**The formation energy of crystals of two elements and the choice of one crystal to match a target**

We searched among 12 crystals of two elements for one with a formation energy of -1.0163 eV/atom, within 0.1000 eV/atom, calculating the formation energy of one candidate at a time with HSE06 in VASP.

For every candidate, the mean atomic mass had been known beforehand. The table below gave it.

| candidate | structure | mean atomic mass (u) |
|---|---|---|
| BeO | P4_2/mnm | 12.5 |
| MgS | P3m1 | 28.2 |
| RuGe | CsCl type | 86.8 |
| SiO2 | P6_322 | 20.0 |
| SiO2 | I4_1/amd | 20.0 |
| TeO2 | P2_12_12_1 | 53.2 |
| Ta2O5 | Pbam | 63.1 |
| In3Os | P4_2/mnm | 133.7 |
| Al2Ir | antifluorite | 82.1 |
| SnO2 | P6_322 | 50.2 |
| Ag3P | ReO3 type | 88.6 |
| SiN | Pnnm | 21.0 |

Among crystals of two elements, earlier results showed that the formation energy was mostly higher where the mean atomic mass was higher. The search followed this trend. The search started with MgS. Its formation energy was -1.5484 eV/atom. Since the value was below the target, the search moved to a higher mean atomic mass with TeO2, at 53.2 u, which gave -1.0091 eV/atom. This crystal fell within the tolerance, so the search was complete after two runs.